For SiC (wurtzite), we look for the shear strain between [1-100] and [11-20] that brings the band gap to 3.475 eV, allowing a tolerance of 0.010 eV. Each run is a DD-r2SCANH calculation in the unnamed code. All structures had first been relaxed with r2SCAN, and the calculations were then done on those structures. Calculations can be run only at the settings 0, +1.5, +3 and +4.5 %.

The first run, at 0 %, gives 3.534 eV. Too high at the first, end-of-range setting. That leaves settings on one side only. The next, +1.5 %, gives 3.468 eV. That lies close enough to the target of 3.475 eV, and the search is complete after two runs. Between the runs, a value of exactly 3.475 eV would be expected at roughly +1.34 %.